## Search among crystals of space group P4/mmm for a given density

This search covers 9 crystals of space group P4/mmm, and the aim is a density of 16.07 g/cm³ within 0.30 g/cm³. Candidates are calculated one by one with HSEsol+SOC in the unnamed code.

Each candidate's mean atomic mass, known beforehand, appears in the table below.

| candidate | mean atomic mass (u) |
|---|---|
| Al2Ni3Cu | 49 |
| Nb5Mo3 | 94 |
| Al2CuRu3 | 70 |
| W5Mo3 | 151 |
| V5Mo3 | 68 |
| Ta5Mo3 | 149 |
| Al2CuPt3 | 117 |
| AgPt | 151 |
| Al2CuRh3 | 71 |

Guiding the choice is a trend seen in earlier results for crystals of space group P4/mmm, where a higher mean atomic mass mostly goes with a higher density.

The search opens with V5Mo3, which gives 8.35 g/cm³.

Since the result is below the target, the next candidate has a higher mean atomic mass. The choice is W5Mo3 (151 u), which gives 16.25 g/cm³.

That value lies close enough to 16.07 g/cm³, and this crystal ends the search after two runs.